## Finding the pressure at which SrTiAl2O6 (R32) reaches a target density

To find out at which pressure the density of SrTiAl2O6 (R32) equals 4.53 g/cm³ to within 0.01 g/cm³, a series of rigid-ion Morse calculations was run in LAMMPS 22 Jul 2025. Only the settings 0, 1.5, 3 and 6 GPa were available for the runs.

A first run was made at 0 GPa and gave 4.48 g/cm³.

Physics gives a clear hint here: pressure raises the density. With the value too low, the next setting to try was 1.5 GPa, and it produced 4.53 g/cm³. This is close enough to the target of 4.53 g/cm³, so the search ended after two runs.